I want the biaxial strain in the (010) plane at which the minimum direct gap of WMoTe3S (Imm2) reaches 0.60 eV, within 0.01 eV. I calculate it with PBEsol in VASP 6.6.1. The structures were relaxed beforehand with rev-vdW-DF2. I can only run the calculation at -3, -2, -1 and 0 %.

First run, at -2 %: 0.55 eV. Below the target. To find the direction, I add a run at -1 %. It gives 0.49 eV. Drawing a straight line through the last two results, I expect the target at about -2.8 %. At -3 %, the nearest setting, the result is 0.60 eV. This is close enough to 0.60 eV. The search ends after three runs.